**Which biaxial strain in the (010) plane sets the density of Ti3WSi4 (Pmm2) to a given value**

For Ti3WSi4 (Pmm2), I searched for the biaxial strain in the (010) plane that gives a density of 6.33 g/cm³ within 0.01 g/cm³, using PBEsol in ABINIT. The setting can only take the values -1, -0.5, 0, +0.5 and +1 %.

A first run at +0.5 % yields 6.24 g/cm³. The value so far is too low. Since stretching a crystal usually lowers its density, the next setting to try is 0 %, which gives 6.28 g/cm³. A straight line through the last two runs hits the target at about −0.62 %. The nearest available setting is −0.5 %, which gives 6.33 g/cm³. That is close enough to 6.33 g/cm³ to be within the tolerance, so no further runs are needed.